The task is to find the pressure at which the lattice parameter b of CuRuWMo (Pmm2) reaches 4.316 Å, within 0.002 Å. We answer this with r2SCAN calculations in VASP. The settings we are able to run are 0, 2.5, 5, 7.5 and 10 GPa, and no others.

Our starting point is 5 GPa, with a result of 4.327 Å.

A value that is too high has to be corrected, and because pressure usually shortens the lattice parameters, the correction means going to 7.5 GPa. That run gives 4.317 Å. This value is close enough to the target, and we stop after two runs.